**Searching among crystals of space group Imm2 for a given maximum zone-centre phonon frequency without LO shift**

Calculations with SevenNet-l3i5+D3(BJ) in SevenNet 0.13.0 are used to find which of 11 crystals of space group Imm2 reaches a maximum zone-centre phonon frequency without LO shift of 233.51 cm⁻¹, within 20.00 cm⁻¹. We go through the candidates one by one. The bulk modulus of each candidate has been calculated before. These results are collected below.

| candidate | bulk modulus (GPa) |
|---|---|
| B5SbAs2P2 | 140 |
| AlInCu2O4 | 158 |
| In7As3P3N | 66 |
| Al5SbAs2P2 | 72 |
| ZnSiO3 | 189 |
| Ga5SbAs2P2 | 67 |
| Al2GaBi3 | 41 |
| TaNbN2 | 293 |
| TaNbP2 | 198 |
| MgSc2PbO6 | 138 |
| SrCaHf2O6 | 164 |

Earlier results for crystals of space group Imm2 show that those with a higher bulk modulus mostly have a higher maximum zone-centre phonon frequency without LO shift. We use this to guide the choice.

First in line is In7As3P3N. The calculated maximum zone-centre phonon frequency without LO shift is 384.07 cm⁻¹.

We are above the target, so the next crystal should have a lower bulk modulus. Al2GaBi3 fits, with 41 GPa, and gives 238.63 cm⁻¹.

The result lies within the tolerance, so we have found the crystal we wanted after two runs.